For Mo2TeSe3 (Imm2), the biaxial strain in the (010) plane giving a mean nearest-neighbour distance of 2.5632 Å within 0.0020 Å is sought by calculation (MACE-MPA-0+D3(BJ), MACE 0.3.16). Only the following settings are open for runs: -3, -1.5, 0, +1.5 and +3 %.

Run 1, at +1.5 %, gives 2.5762 Å.

With the value too high, 0 % is taken next, since stretching a crystal usually moves its atoms apart. Obtained: 2.5669 Å.

Still short of the target. Next run further on, at -1.5 %: 2.5584 Å.

The target 2.5632 Å falls between the results of the neighbouring settings -1.5 % and 0 %. Neither is within tolerance. Best available: 0 %, 2.5669 Å. By linear interpolation the target would be reached near -0.7 %.